GeN2 (Pa-3): matching a target mean nearest-neighbour distance by varying the pressure

The question was at which pressure the mean nearest-neighbour distance of GeN2 (Pa-3) reached 1.611 Å, within 0.001 Å. We answered it with PBEsol calculations in the unnamed code. We could run the calculations at 0, 5, 10, 15 and 20 GPa and at no other settings.

First we tried 0 GPa. That gave 1.630 Å. The current value was too high. The next step followed from the fact that pressure usually brings the atoms closer together. We chose 10 GPa. It gave 1.617 Å. From the last two runs, a straight line gave about 14.6 GPa. We took 15 GPa, the closest available. It gave 1.611 Å. The result was close enough to the target of 1.611 Å. The search ended after three runs.